# A chosen volume per atom for Mg3CdO4 (Pm-3m), reached by varying the biaxial strain in the (001) plane

At which biaxial strain in the (001) plane does the volume per atom of Mg3CdO4 (Pm-3m) reach 10.923 Å³, within 0.030 Å³? Calculations with PBEsol in SIESTA 5.4.2 should answer this. The available settings are -2, -1, 0, +1 and +2 %, and no others.

Run one is at 0 % and yields 10.728 Å³. So far the result is too low. We know that stretching a crystal usually gives it more volume. That points to +2 %, which gives 11.014 Å³. A straight line through the last two runs reaches the target at about +1.4 %. The nearest available setting is +1 %, which gives 10.868 Å³. This search comes up empty. The results for +1 % and +2 %, which are next to each other, bracket 10.923 Å³, but neither is within the tolerance. +1 % gets closest, at 10.868 Å³. A straight line between them crosses the target at roughly +1.4 %.